For ZrO2 (P4_2/nmc), we are looking for the shear strain between [100] and [001] that gives a static permittivity of 54.3 within 0.5. Each run is an r2SCAN calculation in the unnamed code. Only 0, +1.5, +3 and +4.5 % are open to us as settings for the runs.

The first run, at +3 %, gives 50.4. Too low so far. To see which way the value moves, we ran a second point at +4.5 % and got 45.7. The linear estimate from the two most recent runs is about +1.8 %, so we went to the nearest available setting, +1.5 %. That gives 54.1. With that inside the tolerance, we can stop. The search used three runs altogether.